Problem: find the biaxial strain in the (010) plane at which the volume per atom of Zr4CuAg (C2/m) reaches 20.69 Å³ within 0.03 Å³. The volume per atom is calculated with r2SCAN in VASP 6.6.1. Calculations are available only at the following settings: 0, +0.75, +1.5 and +2.25 %.

A first calculation at 0 % returns 20.34 Å³.

Present result: too low. Relevant relation: stretching a crystal usually gives it more volume. Next setting: +1.5 %. Result at +1.5 %: 20.68 Å³.

The tolerance is met, and no further runs are needed. The search took two runs.